The question is which of 12 crystals that contain niobium has a formation energy of -0.306 eV/atom, within 0.070 eV/atom. The formation energy is calculated for one candidate at a time with PBE in VASP 6.6.1.

The table below lists the mean atomic mass of each candidate, which is known in advance.

| candidate | mean atomic mass (u) |
|---|---|
| Nb2CrN3 (Immm) | 46.6 |
| HfNb4N5 (I4/m) | 62.0 |
| Nb3CrC2N2 (P-6m2) | 47.8 |
| TiTaNbCo9 (Amm2) | 71.0 |
| MgHf2Nb (Pmm2) | 118.5 |
| HfNbSi4 (F222) | 64.0 |
| ZrNbSi2O8 (P1) | 30.7 |
| TaNbCu2O6 (R3) | 49.7 |
| HfTa2NbN4 (Cmmm) | 86.2 |
| NbWSiC (R3m) | 79.2 |
| TiNb5N6 (Cmmm) | 49.7 |
| HfNbC2 (P-3m1) | 73.9 |

For crystals that contain niobium, earlier results show that those with a higher mean atomic mass mostly have a higher formation energy. That helps decide which candidate to try next.

1. I started with HfNb4N5, whose formation energy comes out as -1.214 eV/atom.
2. The value is below the target. A crystal with a higher mean atomic mass is needed, so I took NbWSiC (mean atomic mass of 79.2 u), and it gives -0.175 eV/atom.
3. A linear estimate based on the last two results points to a mean atomic mass of around 77.0 u. I took HfNbC2, whose mean atomic mass of 73.9 u is closest, and got -0.334 eV/atom.

So this is the one, and the search ends after three runs.